Goal: a maximum zone-centre phonon frequency without LO shift of 460.3 cm⁻¹, within 20.0 cm⁻¹, among 15 crystals of space group R3m. One candidate per run, calculated with PET-OMat-S in UPET.

Each candidate's volume per atom, as obtained in earlier calculations, is given here.

```
candidate,volume per atom (Å³)
YScAl2N4,10.75
Zn3Cd2Te2S3,26.20
BaSnS3,26.33
CdSiN2,12.53
V2NiMoSi2,14.08
Cd5TeSe2S2,29.57
TiTa2Nb2N5,10.69
AlIn4Sb2N3,20.55
MgGeN2,12.32
SnPbSeS,27.50
Al3In4As4P3,25.56
Al8SbAs2P5,22.52
GaInSb2,33.32
Nb3CN,12.99
Si3Ge7,22.71
```

In earlier results on crystals of space group R3m, volumes per atom and maximum zone-centre phonon frequencies without LO shift mostly move in opposite directions, a larger volume per atom going with a lower maximum zone-centre phonon frequency without LO shift. The search relies on this.

Run 1: SnPbSeS, giving 179.1 cm⁻¹. Next, with a smaller volume per atom: AlIn4Sb2N3 (20.55 Å³), giving 726.4 cm⁻¹. From a straight line through the last two runs, the target lies near a volume per atom of 23.93 Å³. Si3Ge7 (22.71 Å³) is nearest among the rest and gives 453.7 cm⁻¹. With this crystal the target 460.3 cm⁻¹ is met, and the search ends after three runs.